Finding the strain along [100] under uniaxial stress that gives Al2GaN3 (I4/mmm) a chosen isotopically pure lattice thermal conductivity at 300 K

The aim is to find the strain along [100] under uniaxial stress at which Al2GaN3 (I4/mmm) has an isotopically pure lattice thermal conductivity at 300 K of 16.6 W/(m K), within 0.3 W/(m K). The runs were made with PET-OMat-S in UPET 0.3.1. Only the settings 0, +1, +2 and +3 % are available for runs.

The first run, at +3 %, gives 14.7 W/(m K). The first run used a setting at one end of the available range, and its result was too low. Only settings on one side of it remain, so the next run uses +2 %, which gives 16.8 W/(m K).

The result lies within the tolerance, and the search stops here. Interpolated between the runs, the setting that gives exactly 16.6 W/(m K) is close to +2.10 %.